Finding the biaxial strain in the (110) plane at which Sn (diamond) has the wanted volume per atom

We want to find the biaxial strain in the (110) plane at which the volume per atom of Sn (diamond) comes to 35.43 Å³, to within 0.05 Å³, using PET-OMAD-S calculations in UPET. We can run the calculation at 0, +0.75, +1.5 and +2.25 %, but not at settings between these values.

The search begins at 0 %, with a result of 34.79 Å³. Our current value was too low. Physics helps here: stretching a crystal usually gives it more volume. That fixes the side of the next setting, +1.5 %, and the run there gave 35.45 Å³. This result is inside the tolerance, so the search is complete. Interpolated between the calculated points, the value 35.43 Å³ is reached at roughly +1.455 %.